Tuning the mean nearest-neighbour distance of SiGe6Pb (Amm2) by strain along [010] under uniaxial stress

I want to find the strain along [010] under uniaxial stress at which SiGe6Pb (Amm2) has a mean nearest-neighbour distance of 2.521 Å, within 0.001 Å. For this, I run PET-OMat-S calculations in UPET. The protocol allows runs at -1.6, -0.8, 0, +0.8 and +1.6 % and at no other settings.

I start at 0 %. The result is 2.524 Å. The result so far is too high. Since stretching a crystal usually moves its atoms apart, I move to -1.6 %, which gives 2.516 Å. From a straight line through the last two results, I expect the target near -0.60 %. At -0.8 %, the nearest setting I can use, the result is 2.521 Å. This is within the tolerance, so I stop here.